### What pressure gives MgZnO2 (Cm) the lattice parameter b we want?

At which pressure does the lattice parameter b of MgZnO2 (Cm) reach 3.2571 Å, give or take 0.0020 Å? Calculations with PBEsol in VASP 6.6.1 can answer that. The choice is limited to the settings that can actually be calculated, namely 0, 2, 4 and 6 GPa.

To begin with, a run at 0 GPa gives 3.2704 Å. The value so far is too high. Since pressure usually shortens the lattice parameters, the next setting to try is 2 GPa, which gives 3.2574 Å. That is within the tolerance, so the search ends here after two runs.